Solution: the strain along [110] under uniaxial stress needed for a given transverse strain of BaBiBrO2 (I4mm)

We look for the strain along [110] under uniaxial stress that brings the transverse strain of BaBiBrO2 (I4mm) to 0.59 %, allowing a deviation of 0.05 %. Each run uses PBEsol+D3(BJ) in SIESTA 5.4.2. Keep in mind that the crystal can be computed at -2, -1, +1 and +2 % only.

The first run, at +2 %, gives −0.51 %. The value so far is too low. Since a crystal that is stretched in one direction usually shrinks across it, the next setting to try is −1 %, which gives 0.28 %. The linear estimate from the last two runs is about −2.2 %. The closest setting we can use is −2 %, and there the result is 0.57 %. No more runs are needed, since this result is within the tolerance of the target.